Using r2SCAN in the unnamed code, we calculate the minimum direct gap of 13 crystals that contain phosphorus one after another until one reaches 6.41 eV within 0.10 eV. The calculations start from structures relaxed with PBE.

The table collects the mean atomic mass of the candidates, which we know before starting.

```
candidate      structure  mean atomic mass (u)
AlIn2P3             P3m1                 58.26
Ga5AsP4              R3m                 54.74
Al2AsP               R3m                 39.96
Ga2In3As2P3           Cm                 72.67
Mg2Zn2Si4P3N5         P1                 28.42
GaIn4P5              R3m                 68.39
Ga7As6P              R3m                 69.18
Al3InSb2P2            Cm                 62.65
In2AsP               R3m                 83.88
AlPO4             P3_121                 20.33
In3As2P             Imm2                 87.55
Ga5InAsP5           P3m1                 57.77
TaBi2PO8              Cm                 63.16
```

We rely on earlier results for crystals that contain phosphorus, in which a higher mean atomic mass mostly accompanies a smaller minimum direct gap, to select among the candidates.

Starting with Ga5AsP4, we find a minimum direct gap of 1.59 eV.

To bring the value up, we select AlPO4, whose mean atomic mass of 20.33 u is lower, and obtain 6.35 eV.

This crystal therefore matches the target of 6.41 eV, and the search stops after two runs.